## Matching a target maximum zone-centre phonon frequency without LO shift within crystals that contain platinum

To find which of 10 crystals that contain platinum has a maximum zone-centre phonon frequency without LO shift of 229 cm⁻¹ within 4 cm⁻¹, candidates are calculated one at a time with EAM in LAMMPS. The candidates and their volume per atom, as found in earlier calculations, are as follows.

| candidate | volume per atom (Å³) |
|---|---|
| FeCo3Ni3Pt (P-4m2) | 11.342 |
| TiNi2Pt (Heusler) | 13.153 |
| Ni2PdPt (P4/mmm) | 12.798 |
| Cu3AgPt (Cm) | 13.307 |
| FeCoNi5Pt (P4/mmm) | 11.238 |
| AgPtMo2 (Pmm2) | 16.679 |
| Ta8Pt (I4/mmm) | 17.895 |
| Ni3Pd2Pt3 (Pmmm) | 13.298 |
| CuAgPt (half-Heusler) | 15.925 |
| AlCu2Pt (R-3m) | 12.950 |

Earlier results for crystals that contain platinum show that those with a larger volume per atom mostly have a lower maximum zone-centre phonon frequency without LO shift. This guides the choice of the next candidate.

The first candidate is Ta8Pt, with a maximum zone-centre phonon frequency without LO shift of 152 cm⁻¹.

Since the value is too low, the search turns to a smaller volume per atom, choosing Cu3AgPt (13.307 Å³). It gives 235 cm⁻¹.

Since the value is too high, the search turns to a larger volume per atom, choosing CuAgPt (15.925 Å³). It gives 229 cm⁻¹.

With this result the target is met, and the search among the crystals is complete.